Out of 12 crystals that contain antimony, we want the one with a minimum direct gap of 1.83 eV within 0.10 eV. The minimum direct gap comes from HSE06@PBE calculations in GPAW 26.7.0, done candidate by candidate. The atomic positions and cell shapes used here were obtained earlier with PBEsol. Below is the mean atomic mass of each candidate, known before the search starts.

| candidate | mean atomic mass (u) |
|---|---|
| Na2NbSbO6 (R-3) | 36 |
| Al5GaSb6 (P31m) | 78 |
| Ca6SbPN2 (P4/mmm) | 42 |
| Al2SbAs (Cm) | 63 |
| Al4Sb3P (Pmm2) | 63 |
| Rb2Ca2SbAs (P4mm) | 75 |
| SbAsO4 (I4_1/a) | 43 |
| AlBSbAs (R3m) | 59 |
| Sn2Sb2O7 (P2_1/c) | 54 |
| Al2SbAs (C222) | 63 |
| Li3SbO4 (I4/mmm) | 26 |
| Li3SbS3 (R3c) | 34 |

Among crystals that contain antimony, a higher mean atomic mass mostly goes with a smaller minimum direct gap, according to earlier results. This tells us where to look first.

We start with Al4Sb3P, which gives 1.24 eV.

The result is below the target. We move to a lower mean atomic mass and pick Sn2Sb2O7 (54 u), which gives 2.92 eV.

Fitting a straight line to the last two results gives an estimated mean atomic mass of 60 u. AlBSbAs, at 59 u, is the best match left. It yields 1.89 eV.

With 1.89 eV, AlBSbAs meets the target of 1.83 eV, so we stop here after three runs.